Among 10 sheets that contain indium, which one comes to an interlayer binding energy of 0.279 J/m², within 0.008 J/m²? To find out, PBE+D3(BJ) calculations are run in GPAW, one crystal at a time.

The table below collects the layer spacing for every candidate, as found in earlier calculations.

| candidate | form | layer spacing (Å) |
|---|---|---|
| InSe | parallel, Se over Se | 9.10 |
| InPN2 | parallel, N over In | 7.20 |
| GaInS2 | turned 180°, S over In | 7.95 |
| InBiPBr | turned 180°, Bi over Br | 8.68 |
| YInCl2 | turned 180°, Cl over Cl | 9.55 |
| GaInSeS | turned 180°, Se over Ga | 8.11 |
| AlInO3 | turned 180°, O over a deeper O | 7.37 |
| ScInTe2S | turned 180°, S over a deeper Te | 9.35 |
| In2Te3 | turned 180°, Te over Te | 10.90 |
| In2S3 | turned 180°, S over In | 8.88 |

To choose among the candidates, we use what earlier results show for sheets that contain indium: a larger layer spacing mostly comes with a lower interlayer binding energy.

The search begins with In2Te3, whose interlayer binding energy is 0.220 J/m². Since the value lies below the target, we take YInCl2, whose layer spacing is smaller at 9.55 Å. Its result is 0.189 J/m². For YInCl2 the value went the wrong way. This shows that layer spacing is only a rough guide, and the search continues. Since the value lies below the target, we take GaInS2, whose layer spacing is smaller at 7.95 Å. Its result is 0.281 J/m². That is within tolerance: GaInS2 gives 0.281 J/m². The search is finished after three runs.